# Screening crystals of space group Pmm2 by shear modulus

The shear modulus of 9 crystals of space group Pmm2 is not yet known. One with 24.7 GPa, within 0.5 GPa, is wanted. They are calculated one at a time with PET-OMAD-S in UPET 0.3.1.

The mean nearest-neighbour distance of each candidate is known from earlier calculations. The table lists it.

```
candidate	mean nearest-neighbour distance (Å)
Ga4Sb3P	2.5060
Cd3AsP	2.6746
AlGaSbN	2.1359
Ag3Hg3Sn2	2.9277
In4Sb3P	2.6892
Ta2NbMoP4	2.4855
Cd7Pd	2.9144
Al2In2SbAs2N	2.3222
Al4Sb3P	2.5234
```

Earlier results on crystals of space group Pmm2 give a trend. Where the mean nearest-neighbour distance is larger, the shear modulus is mostly lower. The choice of candidate follows it.

The search starts with Al2In2SbAs2N. The result is 31.3 GPa. The result is above the target, so a crystal with a larger mean nearest-neighbour distance comes next. This is Ta2NbMoP4, with 2.4855 Å. Its result is 111.2 GPa. This is a step away from the target, contrary to the rule of thumb. The mean nearest-neighbour distance of Ta2NbMoP4 did not predict it well. The search continues. To bring the value down, a candidate with a larger mean nearest-neighbour distance was needed. The choice was Ag3Hg3Sn2, at 2.9277 Å, and its result was 7.7 GPa. A straight line through the last two results reaches the target at a mean nearest-neighbour distance near 2.8551 Å. The closest candidate still left is Cd7Pd (2.9144 Å), which gives 24.4 GPa. The target is met by Cd7Pd, with 24.4 GPa, after four runs.